### Identification of a crystal with a specified surface energy among films with (010) faces

Among 15 films with (010) faces, a crystal with a surface energy of 0.61 J/m² ± 0.04 J/m² is sought. Candidates are calculated one after another using MACE 0.3.16 at the MACE-MPA-0+D3(BJ) level. Values of mean nearest-neighbour distance from earlier calculations are given for all candidates in the following table.

\begin{tabular}{lrrr}
\hline
candidate & crystal structure & film & mean nearest-neighbour distance (Å) \\
\hline
Ga3In2As5(010) & Cm & 6.2 Å & 2.48 \\
RbHfAgTe3(010) & P2\_1/m & 12.5 Å & 2.89 \\
GeSnO4(010) & Cmmm & 13.3 Å & 1.95 \\
HfTiO4(010) & Pc & 4.9 Å & 1.92 \\
YSc2N3(010) & Immm & 6.9 Å & 2.26 \\
Al4SbAs3(010) & Cm & 8.2 Å & 2.46 \\
ZnCdO2(010) & Pmc2\_1 & 12.1 Å & 2.03 \\
Mg3ZnO4(010) & C2/m & 7.6 Å & 2.05 \\
Ga3AsP2(010) & Imm2 & 11.7 Å & 2.36 \\
SnSiO4(010) & Cmmm & 16.1 Å & 1.85 \\
Al2In2PN3(010) & Cm & 3.5 Å & 1.93 \\
InCuSeS(010) & Cc & 12.2 Å & 2.36 \\
GaAlAs2(010) & Cm & 6.0 Å & 2.44 \\
CdSb(010) & Pbca & 8.3 Å & 2.80 \\
Sc2TiSiO7(010) & Cm & 8.7 Å & 1.78 \\
\hline
\end{tabular}

Earlier results for films with (010) faces show that those with a larger mean nearest-neighbour distance mostly have a lower surface energy. This is used to guide the choice of candidates.

The search begins with ZnCdO2(010), giving 1.00 J/m².

To bring the value down, the search moved to a larger mean nearest-neighbour distance: YSc2N3(010), with 2.26 Å, gave 1.68 J/m².

Against the expected trend, YSc2N3(010) moved the value further from the target. Factors other than the mean nearest-neighbour distance therefore play a part, and the search goes on. As the last result is too high, RbHfAgTe3(010), with a larger mean nearest-neighbour distance (2.89 Å), was calculated next and gave 0.52 J/m².

Joining the last two results by a straight line, the target corresponds to a mean nearest-neighbour distance of approximately 2.84 Å. The calculation for CdSb(010), the nearest remaining candidate at 2.80 Å, gave 0.58 J/m².

This is within the tolerance of the target, so this crystal is the one sought, and the search was ended after four runs.